Exercise: finding a wanted mean nearest-neighbour distance among crystals of space group P6_322

Exercise: search 9 crystals of space group P6_322 for a mean nearest-neighbour distance of 2.0850 Å. The tolerance is 0.0300 Å. We calculate one candidate at a time with r2SCAN in the unnamed code.

The table below gives the known mean atomic mass of every candidate.

```
candidate,mean atomic mass (u)
V3N,41.7
Mg3N,21.7
NbAl5,38.0
SiO2,20.0
Zr3N,71.9
BaAl2O4,36.5
BaGa2O4,48.7
RuO3,37.3
MgNi2Te3,87.4
```

For crystals of space group P6_322, earlier results link the mean atomic mass to the mean nearest-neighbour distance. A higher mean atomic mass mostly comes with a larger mean nearest-neighbour distance. The search follows this trend.

We start with V3N. The calculation gives 1.9584 Å. The last result lies below the target. We pick BaGa2O4, since its mean atomic mass of 48.7 u is higher. Its result is 1.9790 Å. The result falls short of the target. The next candidate should have a higher mean atomic mass. We take Zr3N, whose mean atomic mass is 71.9 u, and obtain 2.2670 Å. Step one is to fix the range. By the search rule and the results so far, the mean atomic mass of the wanted crystal lies between 48.7 u and 71.9 u. Step two is to compare the untried candidates with this range. No candidate falls within it. The closest result stays with BaGa2O4, at 1.9790 Å.